This entry searches 13 crystals of three elements for one with a band gap of 4.2 eV, allowing 0.3 eV. I calculate candidates in turn with mBJ, using VASP 6.6.1. All structures had first been relaxed using HSE06. The following table gives the known mean atomic mass for every candidate.

```
candidate,structure,mean atomic mass (u)
Ge3PbTe4,R3m,116.9
Ba2SnO4,I4/mmm,65.3
AlAgSe2,R-3m,73.2
GePb3Te4,R3m,150.6
Mg5ZnO6,P-6m2,23.6
In2SeS4,I4/m,62.4
GeCO4,I-4,24.8
MgSiO3,R-3,20.1
Zn6SeS5,P-62m,52.6
NbInO4,P2/c,45.3
MgTiO3,R-3,24.0
Pb2TeSe,P4/mmm,155.2
GeSnS4,I-4,53.3
```

Earlier results for crystals of three elements show that those with a higher mean atomic mass mostly have a smaller band gap. This guides the choice of the next candidate.

First candidate: MgTiO3, with a band gap of 4.7 eV.

That is too high, so the next candidate should have a higher mean atomic mass: GeCO4, with 24.8 u. It gives 7.5 eV.

Against the tendency, GeCO4 moved the value away from the target. Mean atomic mass is clearly not all that counts. I continue. Since the value is too high, a higher mean atomic mass is needed. AlAgSe2 has 73.2 u and gives 1.9 eV.

A straight line through the last two results puts the target at a mean atomic mass of about 53.3 u. Of those left, GeSnS4 comes nearest (53.3 u). It gives 3.2 eV.

A linear estimate from the last two results gives a mean atomic mass of about 38.0 u. The closest remaining candidate is NbInO4 (45.3 u). Its result is 4.3 eV.

That matches the target of 4.2 eV, and the search stops after five runs.